The question is which shear strain between [100] and [010] brings the mean nearest-neighbour distance of In4Ni7Au (P2/m) to 2.5669 Å, within 0.0008 Å. Calculations with r2SCAN in the unnamed code answer it. The set of possible settings is limited to 0, +1.5, +3 and +4.5 %.

First setting: +3 %. Result: 2.5646 Å. Too low. A probe at 0 % is needed to find the direction. It yields 2.5721 Å. The linear estimate from the last two runs is about +2.1 %. The closest setting on offer is +1.5 %. The result is 2.5684 Å. Settings +1.5 % and +3 % are neighbours. Their results enclose 2.5669 Å. Neither is within the tolerance. The nearest result belongs to +1.5 %: 2.5684 Å. A linear estimate gives about +2.1 %.

Run log, in order of execution:

```
strain (%),mean nearest-neighbour distance (Å)
3,2.5646
0,2.5721
1.5,2.5684
```